The strain normal to the plane of AlGa2SbAs2 (Cm) as a function of biaxial strain in the (001) plane, with a search for a target value

At which biaxial strain in the (001) plane does the strain normal to the plane of AlGa2SbAs2 (Cm) reach -1.44 %, within 0.20 %? I answer this with PBEsol calculations in GPAW 26.7.0. My calculations cover -2, -1, +1 and +2 % and nothing else.

The run at +1 % comes first and gives -0.79 %.
So far the result is too high, and a crystal that is stretched in a plane usually gets thinner across it. I therefore tried +2 % next and got -1.57 %.
It meets the target of -1.44 % within the tolerance, so I made no further runs.
Exactly -1.44 % would correspond to about +1.83 %, interpolated between the runs.